## Search over biaxial strain in the (11-20) plane for a wanted minimum direct gap of ZnS (P6_3mc)

At which biaxial strain in the (11-20) plane does the minimum direct gap of ZnS (P6_3mc) come to 1.961 eV, within 0.020 eV? Calculations with PBEsol, run in VASP 6.6.1, are used to settle this. Runs are possible only at the following settings: -2.4, -1.2, 0, +1.2 and +2.4 %.

The initial run is made at +2.4 % and returns 1.812 eV. With the starting setting at the edge of what is available and its result below the target, the search can only proceed in one direction. It moves to 0 %, where the calculation returns 2.104 eV. From the last two points, a linear estimate places the target at roughly +1.2 %. The run at +1.2 %, the closest setting on offer, returns 1.962 eV. With this, the target of 1.961 eV is met within the tolerance, and no further runs are needed.